For BiSb3Te3Se3 (single layer), the question is what biaxial strain in its plane gives a band gap of 0.515 eV, within 0.020 eV. Runs at different settings were calculated in PySCF with PBEsol. It should be kept in mind that runs are possible only at -1.2, 0, +1.2 and +2.4 %.

The first run, at 0 %, gives 0.659 eV.

This is higher than the target. To see which direction helps, a second run is made at −1.2 %, with a result of 0.740 eV.

A straight line through the last two runs reaches the target at about +2.1 %. The nearest setting available is +2.4 %, which gives 0.388 eV.

The last two results suggest, using a straight line, that the target lies at about +1.1 %. The run at +1.2 %, the nearest available setting, gives 0.510 eV.

With this value inside the tolerance, the search is finished.